Using HSE06 in the unnamed plane-wave code, we calculated the elastic constant C11 for one candidate at a time in order to find which of 8 crystals of space group I-4m2 reaches 82 GPa within 3 GPa. Earlier calculations provide the formation energy of each candidate. These are collected in the following table.

```json
[
  {"candidate": "SrCuAgGe2", "formation energy (eV/atom)": -0.3306},
  {"candidate": "BaMgAl3", "formation energy (eV/atom)": -0.2360},
  {"candidate": "SrCuPdGe2", "formation energy (eV/atom)": -0.5741},
  {"candidate": "BaMgGa3", "formation energy (eV/atom)": -0.4295},
  {"candidate": "BaMgSi3", "formation energy (eV/atom)": -0.1370},
  {"candidate": "SrZnCuGe2", "formation energy (eV/atom)": -0.4052},
  {"candidate": "SrCuAuGe2", "formation energy (eV/atom)": -0.4302},
  {"candidate": "Ga2CuPS2", "formation energy (eV/atom)": -0.6455}
]
```

Earlier data for crystals of space group I-4m2 suggest that the formation energy and the elastic constant C11 vary in opposite directions: where the formation energy is higher, the elastic constant C11 is mostly lower. The choice of candidates followed this pattern. The search started with SrZnCuGe2, yielding 137 GPa. With the result above the target, the search moved to BaMgSi3, whose formation energy is higher at -0.1370 eV/atom, and obtained 70 GPa. A straight line through the last two results places the target at a formation energy of about -0.1850 eV/atom. Of the remaining candidates, BaMgAl3 (-0.2360 eV/atom) comes closest, and it gave 83 GPa. As the value lies within the tolerance, this is the crystal sought, found after three runs.